Target linear thermal expansion coefficient at 300 K in crystals of space group P4/mmm

The task is to find, among 10 crystals of space group P4/mmm, one with a linear thermal expansion coefficient at 300 K of 7.9 ×10⁻⁶/K, within 0.8 ×10⁻⁶/K. Candidates are calculated one by one with PET-OMAD-S in UPET 0.3.1.

Below are the candidates with their shear modulus, taken from earlier calculations.

| candidate | shear modulus (GPa) |
|---|---|
| Rb2IBr | 6 |
| WMoSi4 | 164 |
| TiRu2Si | 137 |
| Mg2AgAu | 30 |
| Li4SeS | 28 |
| CuPt | 63 |
| AlCoCu2 | 79 |
| YPbS2 | 24 |
| ScInN2 | 116 |
| HfNbC2 | 160 |

Earlier results for crystals of space group P4/mmm show that a higher shear modulus mostly goes with a smaller linear thermal expansion coefficient at 300 K. This guides the choice among these candidates.

ScInN2 is calculated first and gives 10.4 ×10⁻⁶/K. Above target. We move to a higher shear modulus and calculate TiRu2Si, at 137 GPa. This gives 7.4 ×10⁻⁶/K. Its result lies within the tolerance of the target value, 7.9 ×10⁻⁶/K. This crystal is the one sought.